Calculations with PBE in CP2K 2026.2, done one candidate at a time, are used to find which of 10 crystals that contain silicon has a density of states near the Fermi level of 0.453 states/eV per atom within 0.010 states/eV per atom. From earlier calculations, the mean nearest-neighbour distance of every candidate is already known:

| candidate | structure | mean nearest-neighbour distance (Å) |
|---|---|---|
| TiTa2WSi4 | Pmm2 | 2.625 |
| ZrTaMoSi6 | P2 | 2.576 |
| Ti2SiGe | P4/mmm | 2.739 |
| PdPtSi | I-4m2 | 2.485 |
| ZrPdSi2 | Pmc2_1 | 2.586 |
| Hf2NbVSi4 | Pmmm | 2.631 |
| CoIr2Si6 | P-3m1 | 2.381 |
| LaSi2 | P6/mmm | 2.683 |
| Ta2Nb2SiC3 | R3m | 2.269 |
| CoNiSi4 | R-3m | 2.311 |

In earlier results for crystals that contain silicon, crystals whose mean nearest-neighbour distance is larger mostly had a higher density of states near the Fermi level. The search follows this rule within the family.

The search opens with CoNiSi4, whose density of states near the Fermi level comes out as 0.197 states/eV per atom. Since the result falls short of the target, ZrPdSi2 follows, its mean nearest-neighbour distance being larger at 2.586 Å. The result is 0.523 states/eV per atom. The last two points, taken on a straight line, suggest a mean nearest-neighbour distance of about 2.527 Å. The best remaining match is PdPtSi, with 2.485 Å, and its result is 0.453 states/eV per atom. Here the crystal that was looked for is found, and no further candidates are needed.